**Tuning the lattice parameter b of Zn2SiGeN4 (P2_1) by share of Zn replaced by Mg**

The question is at which share of Zn replaced by Mg the lattice parameter b of Zn2SiGeN4 (P2_1) reaches 5.051 Å, to within 0.001 Å. We answer it by calculation with LDA in CP2K. We should keep in mind that runs can only be made at the following settings: 0, 25, 75 and 100 %.

A first run at 0 % yields 5.061 Å. With the first run at one end of the range and its value too high, there is only one direction left to search. 25 % comes next and yields 5.060 Å. Since the change went the right way but not far enough, the next run is at 100 %. It gives 5.051 Å. This is within the tolerance, and the search is complete after three runs.